The question here is which biaxial strain in its plane brings the minimum direct gap of BiSbSe3 (single layer) to 0.815 eV, with a tolerance of 0.010 eV. The runs were done with PBEsol in VASP. Keep in mind that runs can be done only at 0, +1.2, +2.4 and +4.8 %.

At 0 %, the first result is 1.019 eV.

An extreme setting was used first, and the result was too high. The remaining candidates all lie on one side of it. Next is +2.4 %, with a result of 0.933 eV.

A straight line through the two latest results hits the target at about +5.7 %. The closest setting is +4.8 %, with a result of 0.822 eV.

That is within the tolerance, which ends the search after three runs.

Here is the full list of runs, kept in the order in which they were made.

| strain (%) | minimum direct gap (eV) |
|---|---|
| 0 | 1.019 |
| 2.4 | 0.933 |
| 4.8 | 0.822 |